# Which biaxial strain in the (100) plane gives AlInCu2O4 (Imm2) the mean nearest-neighbour distance we want?

At which biaxial strain in the (100) plane does the mean nearest-neighbour distance of AlInCu2O4 (Imm2) reach 1.913 Å, to within 0.002 Å? Calculations with PBE in VASP 6.6.1 can answer that. Runs are possible at -1, -0.5, 0, +0.5 and +1 %, and at no other settings.

The search opens at 0 %, with a result of 1.910 Å.

It is well established that stretching a crystal usually moves its atoms apart. Given that the current value is too low, +0.5 % is the natural next choice, and it yields 1.918 Å. Neither 0 % nor +0.5 % lands within the tolerance, although these neighbouring settings give results on either side of 1.913 Å. The nearer one is 0 %, with 1.910 Å. Interpolating in a straight line, the target would be reached at about +0.19 %.